The task is to find the shear strain between [110] and [001] at which the minimum direct gap of Ba2HfTiO6 (Fm-3m) reaches 2.398 eV, within 0.008 eV. This is determined by calculations with PBEsol in VASP. Permitted settings for the runs: 0, +1.5, +3 and +4.5 %.

Run 1 at 0 % gives 2.446 eV.

The first run used a setting at one end of the range, and its result was too high. Only settings on one side of it remain, so +3 % is run next. It gives 2.345 eV.

A straight line through the last two points meets the target at about +1.4 %, so the next run is at +1.5 %, the nearest available setting. It gives 2.397 eV.

The deviation from the target is within the tolerance, which ends the search.